**The share of As replaced by Sn that brings SrCuAs (P6_3/mmc) to the wanted lattice parameter a**

For SrCuAs (P6_3/mmc), I look for the share of As replaced by Sn at which the lattice parameter a comes to 4.2946 Å, within 0.0020 Å, using HSE06 in VASP. The available runs cover 0, 4.17, 6.25 and 12.5 %, with nothing in between.

The first run, at 6.25 %, gives 4.2995 Å. That is too high, and one run does not tell me which way to go, so I make a second run at 12.5 %. It gives 4.3006 Å. The last step goes the wrong way, so I try 4.17 %, on the other side. It gives 4.2911 Å. Although 4.2946 Å falls between the results for the neighbouring settings 4.17 % and 6.25 %, neither of them comes within the tolerance, so the search ends without a match. Of the two, 4.17 % comes closest with 4.2911 Å, and interpolating linearly between them puts the target near 5.0 %.